The aim was to find, among 10 crystals of space group R3m that contain sulfur, a crystal whose band gap equals 0.499 eV to within 0.060 eV. Each candidate was calculated in turn using TASK in VASP 6.6.1. Structural relaxation had been performed separately, using r2SCAN, before the properties were calculated. The mean atomic mass, which is already known for every candidate, is listed below.

```
candidate	mean atomic mass (u)
Zn3Hg2TeS4	85.3
CaAlSbS	55.2
IrHS2	64.3
CuSiBiS	83.2
AlHgSbS	95.3
Mg2Zn3TeS4	50.1
ZnAlSbS	61.5
CuSiAsS	49.7
AlCdSbS	73.3
MnAlSbS	58.9
```

The selection relied on a trend seen in earlier results for crystals of space group R3m that contain sulfur, in which a higher mean atomic mass usually accompanies a smaller band gap.

AlCdSbS was calculated first, with a band gap of 1.419 eV.

The result lies above the target. The next candidate, AlHgSbS, has a higher mean atomic mass (95.3 u) and gave 0.488 eV.

This crystal thus satisfies the target of 0.499 eV and concludes the search.